## Screening crystals that contain nitrogen by effective electron mass

Which of these 12 crystals that contain nitrogen has an effective electron mass of 0.22 mₑ, within 0.02 mₑ? We find out by calculating one candidate after another with PBEsol in the unnamed plane-wave code.

The table lists the minimum direct gap of every candidate, taken from earlier calculations.

```
candidate	minimum direct gap (eV)
YAlInN3 (P3m1)	1.9
CuCNO (P6_3mc)	1.4
ZrHfSi4N8 (Pm)	2.2
Y2AlGa2N5 (I-4m2)	1.3
YSc4InN6 (Pm)	0.5
Ca3LiMgB3N6 (R-3m)	2.7
YAlBN3 (P3m1)	2.1
Y2C3N6 (C2/m)	2.6
Y2Al5GaN8 (P4/mmm)	1.8
Sc4Al2GaInN8 (P2/m)	0.8
BN (wurtzite)	8.2
ScAl5N6 (P3m1)	3.0
```

For crystals that contain nitrogen, earlier results point one way: a larger minimum direct gap mostly comes with a larger effective electron mass. The choice of candidate follows this.

The first run, for YAlBN3, gives 0.27 mₑ. Too high, so we go to a smaller minimum direct gap: Y2Al5GaN8 (1.8 eV), which gives 0.22 mₑ. This is the crystal that was sought, with a value matching 0.22 mₑ.